Search over biaxial strain in the (001) plane for the target in-plane stress of KTaO3 (cubic perovskite)

At what biaxial strain in the (001) plane does the in-plane stress of KTaO3 (cubic perovskite) reach −6.17 GPa, within 1.00 GPa? Calculations with rSCAN in VASP were used to find out. Bear in mind that we can only look at -2, -1, +1 and +2 %, since those are the settings for which runs can be done here.

Starting from −2 %, the first result is −11.67 GPa. The value so far is too low. Since more stretching needs more tensile stress, the next setting to try is +1 %, which gives 4.91 GPa. A straight-line estimate through the last two runs lands at about −1.0 %. Since −1 % is the nearest available setting, that was run next, giving −5.50 GPa. This is within the tolerance of the target, so the search stops here after three runs.